The question is which pressure gives PbSe (rock salt) a band gap of 0.47 eV, within 0.01 eV. Runs at several settings with HSE06@PBE in GPAW answer it. Before these calculations, all structures were relaxed with PBEsol. For reference, the available settings are 0, 0.5, 1 and 1.5 GPa, and no others.

At 0 GPa, the first calculation yields 0.54 eV. A value above the target at the outermost setting leaves settings on one side only. The next, 1 GPa, yields 0.47 eV. With this, the target of 0.47 eV is reached within the tolerance, and no further runs are needed.